The effective hole mass of YCuSeO (P4/nmm) as a function of share of Se replaced by S, with a search for a target value

Using HSE06 in the unnamed plane-wave code, I searched for the share of Se replaced by S that gives YCuSeO (P4/nmm) an effective hole mass of 0.71 mₑ, within 0.01 mₑ. I can give results for 0, 25, 50, 75 and 100 % only, since these are the settings at which runs are possible.

At 25 %, the first result is 0.61 mₑ.

The result lies below the target, but the direction is not yet clear from one run, so I try 0 %. That gives 0.57 mₑ.

The last step went the wrong way, so I go to 50 % instead, which gives 0.67 mₑ.

Drawing a straight line through the last two results, I expect the target at about 70 %. At 75 %, the nearest setting, I get 0.71 mₑ.

This is within the tolerance, so I stopped after four runs.